The aim is to find, among 9 crystals that contain tin, one with a mean nearest-neighbour distance of 2.979 Å within 0.040 Å. Candidates are calculated one after the other with LDA in CP2K 2026.2.

The known mean atomic mass of the candidates is as follows.

```
candidate          mean atomic mass (u)
Ge2SnN4 (P2_1/m)                  45.71
CdCo2SnO6 (R3)                    44.50
Na2CaSnO4 (C2/m)                  33.60
Si2SnC3 (P3m1)                    35.15
SiSn (NiAs type)                  73.40
SnSeS (P3m1)                      76.58
Sn6Te3Se2S (C2/m)                107.09
Sn3PbO4 (I4mm)                    78.42
SnO2 (P6_3mc)                     50.24
```

For crystals that contain tin, earlier results indicate that the mean nearest-neighbour distance is mostly larger where the mean atomic mass is higher. The choice of candidates follows this.

The first candidate is CdCo2SnO6, with a mean nearest-neighbour distance of 1.923 Å. This lies below the target. With its higher mean atomic mass of 107.09 u, Sn6Te3Se2S is calculated next and gives 2.957 Å. This result lies within the tolerance, so this crystal is the one looked for.